The question addressed is at which share of Si replaced by Sn the volume per atom of Si3Ge5 (P-43m) reaches 26.270 Å³, within 0.300 Å³. This is answered by PBE calculations in VASP 6.6.1. Runs are possible at 0, 33.3, 66.7 and 100 % and at no other settings.

A first run was made at 33.3 %, giving 24.243 Å³. This value is too low, and from a single run the direction of the correction cannot be told, so a second run was made at 0 %. It gave 22.353 Å³.

The linear estimate based on the last two runs is about 69 %. Since 66.7 % is the nearest available setting, it was chosen, giving 26.254 Å³. The value is accepted, since it falls within the tolerance of the target. The search ends after three runs.